Here the question is at which biaxial strain in the (001) plane the density of SnPb2TeS2 (Immm) comes to 7.75 g/cm³ (within 0.02 g/cm³). Calculations with PBEsol in GPAW 26.7.0 provide the answer. Runs are available at -4.5, -3, -1.5 and 0 % and at no other settings.

At -1.5 %, the starting point, the result is 7.50 g/cm³. The value so far is too low. Since stretching a crystal usually lowers its density, the next run moved to -4.5 %, which gave 7.75 g/cm³. This is within the tolerance of the target value, so the search ends here after two runs.